Step by step: reaching a chosen ionisation energy in GeBiTe3 (P-31m) by changing the number of layers

Our question is simple to state: what number of layers brings the ionisation energy of GeBiTe3 (P-31m) to 5.270 eV, to within 0.020 eV? Calculations with LDA in CP2K 2026.2 will tell us. The geometry of each crystal comes from an earlier relaxation with r2SCAN+D3(BJ), a separate method. Runs are available at 1, 2, 3 and 4 layers and at no other settings.

Our starting point is 4 layers, which gives 5.155 eV. The value from the first run, made at the end of the range, is too low. The remaining settings all lie on one side, so 3 layers comes next. It yields 5.193 eV. Since the last step helped but fell short, the next run is at 1 layer, further along. It gives 5.482 eV. One result at 1 layer is on one side of the target and one at 3 layers on the other, so we try 2 layers in between and get 5.262 eV. This result is close enough to the target, so the search stops after four runs.